Adjustment of biaxial strain in the (0001) plane to a target density in RbC8 (P6/mmm)

The target is a density of 2.589 g/cm³ for RbC8 (P6/mmm), with a tolerance of 0.010 g/cm³. The biaxial strain in the (0001) plane is varied between runs, each calculated with PET-MAD-S 1.6 in UPET. At settings other than -2, -1, 0, +1 and +2 %, no runs could be done.

The calculation at 0 % serves as a starting point and gives 2.508 g/cm³. The current result is too low, and stretching a crystal usually lowers its density. This fixes the side on which the next setting is chosen. At −2 % the calculation gives 2.608 g/cm³. The target lies between the results at −2 % and 0 %. The next run is therefore at −1 %, between the two, and gives 2.560 g/cm³. No available setting meets the tolerance. The target of 2.589 g/cm³ lies between the results for the neighbouring settings −2 % and −1 %, of which −2 % comes closer, at 2.608 g/cm³. A straight line through the two results reaches the target near −1.6 %.